The task is to determine the biaxial strain in the (001) plane that brings the band gap of HfGeO4 (Cmmm) to 4.10 eV ± 0.01 eV, by calculations with DD-r2SCANH in VASP. The geometries come from an earlier relaxation with r2SCAN. Only the settings 0, +1, +2 and +3 % can be computed.

The search begins at 0 %, which gives 4.21 eV. A value too high at the extreme setting leaves settings on one side only. Of these, +1 % comes next. Its result is 4.15 eV. By a linear estimate from the two most recent runs, the target lies at about +1.8 %. At +2 %, the nearest available setting, the result is 4.10 eV. The search ends here, after three runs. The result is within the tolerance.